This search asks at which pressure ZrSnSe4 (Cmmm) reaches a volume per atom of 26.10 Å³, within 0.10 Å³. CP2K 2026.2 with rev-vdW-DF2 supplies the values. Only the settings 0, 1.5, 3, 4.5 and 6 GPa are available for a run, and the search stays within them.

At 3 GPa, the first calculation yields 26.59 Å³.

So far the value is too high. We know that pressure lowers the volume per atom. This points to 6 GPa as the next setting, and it yields 25.56 Å³.

A straight line through the last two runs reaches the target at about 4.4 GPa. The nearest available setting is 4.5 GPa, and it gives 26.05 Å³.

The result falls within the tolerance, which completes the search.